Which of these 11 crystals of three elements has a maximum zone-centre phonon frequency without LO shift of 284 cm⁻¹, within 30 cm⁻¹? Each candidate is calculated in turn, with LDA in Quantum ESPRESSO.

From earlier calculations, the volume per atom is known for every candidate. It is listed below.

\begin{tabular}{lr}
\hline
candidate & volume per atom (Å³) \\
\hline
Al2InAs3 (I-4m2) & 23.9 \\
KNaH2 (P4/mmm) & 17.1 \\
Mg3SeS2 (P-3m1) & 17.8 \\
In2AsP (I-42d) & 26.0 \\
PtIrSi (half-Heusler) & 14.5 \\
CsCaCl3 (cubic perovskite) & 28.8 \\
Sr3P2O8 (R-3m) & 12.1 \\
InB2N3 (P3m1) & 8.5 \\
ZrGeO3 (Amm2) & 13.6 \\
CsICl2 (R-3m) & 31.2 \\
Al3Sb2As (Imm2) & 26.3 \\
\hline
\end{tabular}

The choice rests on earlier results for crystals of three elements. In these, the maximum zone-centre phonon frequency without LO shift mostly falls as the volume per atom rises.

The search begins with Al3Sb2As, whose maximum zone-centre phonon frequency without LO shift is 349 cm⁻¹.

Since the result is too high, the next candidate has a larger volume per atom. This is CsCaCl3, with 28.8 Å³. Its result: 301 cm⁻¹.

This is the crystal that was sought.